The aim is to find the strain along [001] under uniaxial stress at which Be4CdTe5 (I-4m2) has a transverse strain of −0.23 %, to within 0.05 %. Calculations were performed with PBEsol using the unnamed code. The search is restricted to the computed settings, namely -1.6, -0.8, +0.8 and +1.6 %.

The run at −0.8 %, the first of the series, gives 0.27 %.

As a crystal that is stretched in one direction usually shrinks across it, and the value obtained so far was too high, the search continued with +0.8 %. The result was −0.26 %. As the result falls within the tolerance, the search is complete.